This search goes through 13 indium-doped crystals, calculating one change in volume per atom at a time with PBEsol in VASP, until one comes within 0.10 % of 3.06 %.

The distance to the site's neighbours of each candidate is known from earlier calculations and is listed below.

```
candidate  crystal structure                                                                defect  mean distance to neighbours (Å)
Sr2CuAsO6              Fm-3m                                            In-doped, cell of 40 atoms                            2.062
MgSc2S4               spinel                                            In-doped, cell of 28 atoms                            2.614
SiGe5N8                  I-4                                            In-doped, cell of 28 atoms                            2.078
SnPb                    R-3m                                            In-doped, cell of 32 atoms                            3.374
TlPt5Si               P4/mmm  In-doped, +2.25% biaxial strain in the (001) plane, cell of 28 atoms                            2.863
AlGaAsP                  R3m                                            In-doped, cell of 28 atoms                            2.558
PdPtSi                  C2/m                                            In-doped, cell of 24 atoms                            2.745
Al2AsP                   R3m                                            In-doped, cell of 28 atoms                            2.560
ZnHgS2                  P3m1                                            In-doped, cell of 32 atoms                            2.480
CdTe                wurtzite                                            In-doped, cell of 36 atoms                            2.895
ZrNbO4                 P-4m2                                            In-doped, cell of 24 atoms                            2.102
CaMgS2                  R-3m                                            In-doped, cell of 28 atoms                            2.767
WSiC2                    R3m                                            In-doped, cell of 28 atoms                            2.195
```

The choice of candidate is guided by earlier results for indium-doped crystals, in which a larger distance to the site's neighbours mostly came with a smaller change in volume per atom.

A first calculation for In-doped MgSc2S4 gives 0.75 %. That is too low. Moving to a smaller distance to the site's neighbours, we take In-doped Sr2CuAsO6, whose distance to the site's neighbours is 2.062 Å. Its result is 3.13 %. This crystal is the one we were looking for, so the search ends after two runs.